**Locating the biaxial strain in the (0001) plane at which TaMoTe4 (P-6m2) attains a target strain normal to the plane**

At which biaxial strain in the (0001) plane does the strain normal to the plane of TaMoTe4 (P-6m2) come to -1.521 %, within 0.100 %? This question is addressed by rev-vdW-DF2 calculations performed with VASP 6.6.1. The settings considered here are limited to -2.4, -1.2, +1.2 and +2.4 %.

A first run is performed at -2.4 % and gives 1.438 %. The present value is too high. Because a crystal that is stretched in a plane usually gets thinner across it, the appropriate next setting is +1.2 %, and this yields -0.856 %. A linear estimate based on the last two runs places the target near +2.2 %. The closest setting available is +2.4 %, which yields -1.515 %. The target is reproduced within the tolerance, and the search terminates at this point.